**Screening of crystals that contain nickel for a target Fermi velocity**

Calculations with PBEsol in SIESTA were performed for one candidate at a time, to identify which of 9 crystals that contain nickel has a Fermi velocity of 2.46 ×10⁵ m/s within 0.20 ×10⁵ m/s.

For each candidate, the volume per atom is available from earlier calculations and is given in the following table.

| candidate | volume per atom (Å³) |
|---|---|
| Ni2CuSn (Heusler) | 13.0 |
| LiZn2Ni (Heusler) | 11.8 |
| Ni3Pt (Pmmm) | 11.7 |
| Al2NiRu (P4/mmm) | 12.6 |
| FeCoNi (P3m1) | 10.7 |
| Ni3Cu (Pmmm) | 10.5 |
| LaNi2Si (R-3m) | 17.0 |
| CoNiMo (P3m1) | 12.1 |
| MnNiSb (half-Heusler) | 16.6 |

Earlier results for crystals that contain nickel show that those with a larger volume per atom mostly have a higher Fermi velocity. This trend guided the choice of candidates.

For LaNi2Si, the first candidate, the calculated Fermi velocity is 4.22 ×10⁵ m/s. To lower the result, a candidate with a smaller volume per atom was selected: MnNiSb, with 16.6 Å³. It gives 8.08 ×10⁵ m/s. Against the rule of thumb, MnNiSb lies further from the target. Other factors than the volume per atom evidently matter. The search continues. Since the value exceeds the target, FeCoNi was taken next because of its smaller volume per atom of 10.7 Å³. The result is 2.50 ×10⁵ m/s. With this result within the tolerance, the search is complete. It required three runs.